This memo describes a search among 15 crystals of four elements for one with a band gap of 0.946 eV, within 0.100 eV. Candidates are calculated one by one with PBEsol in the unnamed plane-wave code.

Earlier calculations provide the formation energy for each candidate. These values are given in the following table.

| candidate | formation energy (eV/atom) |
|---|---|
| ZnHgPb2S4 (Cm) | -0.430 |
| Y2ScGaN4 (Cm) | -1.371 |
| SrCaAsI (Pmm2) | -1.157 |
| HfGeSn2O8 (Pm) | -2.092 |
| NiCuAgSn (Pm) | 0.010 |
| Ag3AuPb3Sb (Pmm2) | 0.086 |
| B3AsPN (P3m1) | -0.068 |
| Sr2NbRuO6 (I4/m) | -2.521 |
| Ni5AgAu7Sn3 (Amm2) | 0.015 |
| AlGaInN3 (P6_3mc) | -0.594 |
| ScAl2InO6 (R3) | -2.817 |
| Al2In3SbN4 (Cm) | -0.194 |
| InSbAsP (Pmm2) | 0.000 |
| TiAl5WMo (P4/mmm) | -0.176 |
| ZnSi2SnO7 (C2) | -2.269 |

Among crystals of four elements, a higher formation energy has in earlier results mostly gone with a smaller band gap. The choice of candidates is guided accordingly.

1. A first calculation, for ZnHgPb2S4, gives 0.592 eV.
2. With the result too low, a candidate with a lower formation energy is selected, namely AlGaInN3 at -0.594 eV/atom. It yields 0.914 eV.

This is the crystal in question, and no further candidates are examined.